### Control of the film height of InTe (single layer) by way of the biaxial strain in its plane

For InTe (single layer), the film height is to be brought to 5.516 Å, within 0.004 Å, by varying the biaxial strain in its plane. Calculations with PBE in Quantum ESPRESSO 7.5 supply the values. Results can be obtained at 0, +0.5, +1 and +2 %, but not at intermediate settings.

The search begins at +0.5 %, which gives 5.579 Å.

The value is above the target, but the direction of change is not yet known. At +1 %, a second run gives 5.557 Å.

A linear estimate from the last two results puts the target near +1.93 %. The closest setting available, +2 %, gives 5.514 Å.

The search ends here, after three runs. The result is within the tolerance.

Below, the same runs appear in tabular form, earliest first.

| strain (%) | height (Å) |
|---|---|
| 0.5 | 5.579 |
| 1 | 5.557 |
| 2 | 5.514 |